For TaSi5C6 (P3m1), which biaxial strain in the (11-20) plane gives a density of 5.022 g/cm³, to within 0.010 g/cm³? Calculations with r2SCAN, run in VASP, will tell us. The set of available settings is limited to -2.4, -1.6, -0.8 and 0 %.

We start at 0 %, which gives 4.957 g/cm³.

The current value is too low, and stretching a crystal usually lowers its density. This points towards -0.8 %, where the result is 5.021 g/cm³. That is within the tolerance, so the search finishes after two runs.